### Finding a target volume per atom among crystals that contain molybdenum

We search 11 crystals that contain molybdenum for a volume per atom of 11.91 Å³, within 0.30 Å³, running SevenNet-l3i5 in SevenNet on a single candidate at each step.

The mean atomic mass of each candidate is already known and appears in the table below.

```
candidate	structure	mean atomic mass (u)
WMoN2	P4/mmm	77.0
NbMo7N8	P3m1	54.8
NbMo3CN3	P3m1	54.3
AlWMo3S8	R3m	58.1
HfTi3MoN5	R3m	48.8
HfMoN2	P-6m2	75.6
RuMo3CN3	P3m1	55.4
TaWMo2P4	P-6m2	85.1
Mo3SiC2	P6_3/mmc	56.7
TaAlWMo	F-43m	121.9
ZrMoN2	Pnnm	53.8
```

For crystals that contain molybdenum, earlier results indicate that the mean atomic mass and the volume per atom mostly rise together. The search therefore picks candidates by their mean atomic mass. First, we calculate TaAlWMo and obtain 15.97 Å³. Since the value is too high, the next choice is TaWMo2P4, with a lower mean atomic mass of 85.1 u. The calculation returns 18.21 Å³. The result for TaWMo2P4 increases the distance to the target, against expectation from its mean atomic mass. The search proceeds with other candidates. To bring the result down toward the target, we choose a lower mean atomic mass: ZrMoN2 with 53.8 u, giving 11.33 Å³. We next calculate Mo3SiC2, whose mean atomic mass of 56.7 u lies nearest to the estimate of about 56.4 u from a straight line through the last two results. It gives 12.10 Å³. With this result, the crystal matches the target, and the search finishes.